Task: find the share of Co replaced by Ni at which the lattice parameter a of Co3RhRu (Cm) reaches 8.057 Å, within 0.001 Å. Calculations with PET-OMat-S in UPET 0.3.1 answer this. Permitted settings for the runs are 0, 33.3, 66.7 and 100 %. Intermediate values are not available.

A first calculation at 100 % yields 8.044 Å. The opening run at the end of the available range fell short of the target. With one side excluded, 66.7 % is tried next. It gives 8.047 Å. The step moved toward the target but fell short, so 0 % is next: 8.071 Å. From a straight line through the last two points, the target lies near 39 %. At 33.3 %, the nearest setting, the result is 8.057 Å. With this result inside the tolerance, the search ends. It took four runs.